## Finding the biaxial strain in the (001) plane at which LaRhGe3 (I4mm) reaches a target density

For LaRhGe3 (I4mm), the biaxial strain in the (001) plane is sought at which the density comes to 7.78 g/cm³, with a tolerance of 0.01 g/cm³. Each run is an r2SCAN calculation in GPAW 26.7.0. Calculations are available only at -1, 0, +1 and +2 %.

The search starts at 0 %, where the result is 7.69 g/cm³.

So far the value is too low. It is known that stretching a crystal usually lowers its density. The next run accordingly used -1 % and obtained 7.78 g/cm³.

This lies within the tolerance, and the search ends after two runs.